Which biaxial strain in the (001) plane gives ZnS (zinc blende) a density of 4.28 g/cm³? The tolerance is 0.01 g/cm³. Runs with PBEsol in VASP settle this. Only the settings -3, -2, -1 and 0 % are available for runs.

Starting at 0 % gives a value of 4.21 g/cm³. The value so far is too low. It is known that stretching a crystal usually lowers its density. The next setting is chosen on the side this points to. That setting is −2 %. It gives 4.28 g/cm³. This lies within the tolerance, and the search ends.